# Search over biaxial strain in the (001) plane for the volume per atom of Cs2HI (P4/mbm)

Cs2HI (P4/mbm): vary biaxial strain in the (001) plane until the volume per atom is 43.903 Å³ (tolerance 0.060 Å³). Calculated with MS2 using VASP. Runs are available only at -0.5, 0, +0.5 and +1 %.

Initial setting 0 %, result 43.146 Å³. The result is too low, and stretching a crystal usually gives it more volume. That points to +0.5 %, which was run next and gives 43.519 Å³.

From a linear fit to the last two runs, target near +1.01 %. Closest setting +1 % gives 43.893 Å³. The result is close enough to 43.903 Å³. Search ends.